The aim is to find the pressure that brings the mean nearest-neighbour distance of Rb3Na2Br5 (I4/mmm) to 2.96 Å, within 0.01 Å. Each run is a SevenNet-l3i5 calculation in SevenNet 0.13.0. For reference, the available settings are 0, 2, 4, 6 and 8 GPa, and no others.

A first run is made at 8 GPa. The result is 2.91 Å.

The value so far is too low. Since pressure usually brings the atoms closer together, the next run moves to 6 GPa, which gives 2.96 Å. The value is now close enough to 2.96 Å, and the search ends after two runs.